At which pressure does the density of TiNbSiGe (Pmmm) come to 6.36 g/cm³, within 0.02 g/cm³? Calculations with optB88-vdW, run in CP2K 2026.2, are used to find out. Runs can be carried out at 0, 2.5, 5 and 10 GPa, and nowhere in between.

Starting at 0 GPa, the result is 6.13 g/cm³. At this stage the result is too low. It is known that pressure raises the density, so the search moved to 5 GPa, which gave 6.36 g/cm³. This meets the target within the tolerance, so the search is complete after two runs.